## Locating a wanted band gap among crystals that contain phosphorus

The task is to find which of 8 crystals that contain phosphorus has a band gap of 1.98 eV, to within 0.04 eV. Calculations with PBE+D3(BJ) in SIESTA give the band gap of one candidate at a time. We take the geometries from an earlier relaxation with PBEsol.

The table below lists the mean atomic mass of each candidate, which is already known.

<table>
<tr><th>candidate</th><th>structure</th><th>mean atomic mass (u)</th></tr>
<tr><td>In2AsP</td><td>I-42d</td><td>83.88</td></tr>
<tr><td>GaAlP2</td><td>Pmc2_1</td><td>39.66</td></tr>
<tr><td>Al5As2P3</td><td>Imm2</td><td>37.77</td></tr>
<tr><td>AlP</td><td>wurtzite</td><td>28.98</td></tr>
<tr><td>AlB2AsP2</td><td>I-4m2</td><td>30.91</td></tr>
<tr><td>Al3SbAsP</td><td>Cm</td><td>51.43</td></tr>
<tr><td>In6SbAs2P3</td><td>P31m</td><td>87.79</td></tr>
<tr><td>Al2SbP</td><td>R3m</td><td>51.67</td></tr>
</table>

Earlier results for crystals that contain phosphorus show that those with a higher mean atomic mass mostly have a smaller band gap, and this guides the choice of the next candidate.

The search starts with Al5As2P3, whose band gap comes out at 1.44 eV. That is too low, so the next candidate has a lower mean atomic mass: AlP, at 28.98 u. It gives 1.95 eV. This meets the target of 1.98 eV, so this crystal is the one sought.